For BN (Fmm2), the number of layers is varied until the minimum direct gap is 4.048 eV within 0.030 eV. All runs use rev-vdW-DF2 in Quantum ESPRESSO 7.5. The available settings are limited to 1, 2, 3 and 4 layers.

The search starts at 2 layers, with a result of 4.341 eV. This is too high, and one run does not show which way to go. A second run at 3 layers gives 4.157 eV. Going further, to 4 layers, gives 4.054 eV. The result is within the tolerance, and the search stops.